Our task is to find, among 11 crystals that contain cadmium, a crystal whose minimum direct gap is 0.76 eV, within 0.06 eV. We use r2SCAN in VASP and calculate one candidate after another. The mean atomic mass is already known for every candidate. Here it is:

| candidate | structure | mean atomic mass (u) |
|---|---|---|
| ZnCd3TeSe3 | P3m1 | 95.89 |
| MgCd2Te3 | P6_3mc | 105.32 |
| HgCdTe2 | P3m1 | 142.05 |
| Cd5TeSe2S2 | I-4m2 | 91.17 |
| Cd2SiO4 | I4/mmm | 45.27 |
| MgCdO2 | I-42d | 42.18 |
| Y2CdSe4 | spinel | 86.59 |
| Cd3PbS4 | R3m | 84.08 |
| CdSnP2 | P-4m2 | 73.27 |
| Cd4Bi6ICl | C2 | 155.49 |
| Cd3Cu2Sn3O8 | C2 | 59.28 |

We can use a trend seen in earlier results for crystals that contain cadmium. Those with a higher mean atomic mass mostly have a smaller minimum direct gap, which tells us where to look.

1. Our first candidate, Y2CdSe4, gives 1.08 eV.
2. That is too high, so next we try a crystal with a higher mean atomic mass: MgCd2Te3, whose mean atomic mass is 105.32 u. It gives 1.62 eV.
3. MgCd2Te3 moved us away from the target, which the rule of thumb did not predict. This shows that the mean atomic mass is only part of the story. We continue the search. Since the result is too high, the next candidate should have a higher mean atomic mass. We take Cd4Bi6ICl (155.49 u) and get 0.77 eV.

This is the one we were after, with the target of 0.76 eV met, and the search ends after three runs.